For Mg3ZnO4 (P4/mmm), the biaxial strain in the (001) plane required for a Young's modulus of 293.3 GPa within 1.0 GPa is located by successive PBEsol runs in Quantum ESPRESSO. Calculations are available only at the following settings: -2.4, -1.6, -0.8 and 0 %.

The search starts at 0 %, giving 268.3 GPa.

With the first result, obtained at the end of the range, lying below the target, the remaining candidates all lie on one side. -0.8 % follows and yields 277.3 GPa.

A straight line through the last two runs reaches the target at about -2.22 %. The nearest available setting, -2.4 %, gives 293.6 GPa.

The target of 293.3 GPa is thus reached within tolerance after three runs.

The runs, in chronological order, are summarized in the following table.

```json
[
  {"strain (%)": 0, "Young's modulus (GPa)": 268.3},
  {"strain (%)": -0.8, "Young's modulus (GPa)": 277.3},
  {"strain (%)": -2.4, "Young's modulus (GPa)": 293.6}
]
```